### Searching crystals that contain gallium for a wanted volume per atom

Which of 11 crystals that contain gallium has a volume per atom of 32.60 Å³, within 0.30 Å³? We calculate the volume per atom with LDA in SIESTA 5.4.2, one candidate at a time.

We do not need to calculate the mean atomic mass. It is known for all candidates:

```
candidate	mean atomic mass (u)
Ga4As3P (P-43m)	66.83
BaGa5 (P6/mmm)	80.99
AlGaO3 (R32)	28.94
Al2Ga2Sb3P (Pm)	73.71
GaIn2Te4 (P3m1)	115.68
AlGaSbP (Pmm2)	62.36
AlGaHgSe2 (C2/m)	91.05
AlGa4Sb2As2P (Cm)	73.02
GaInBiAs (R3m)	117.11
Al2Ga2SbP3 (Pm)	51.01
AlGa6InAs8 (Pm)	72.47
```

Earlier results for crystals that contain gallium show that those with a higher mean atomic mass mostly have a larger volume per atom. We use this to guide the choice.

We begin with AlGa6InAs8 and get 23.03 Å³.

Too low. The next candidate should have a higher mean atomic mass. We choose GaIn2Te4, whose mean atomic mass is 115.68 u, and get 32.47 Å³.

This is the crystal we were looking for.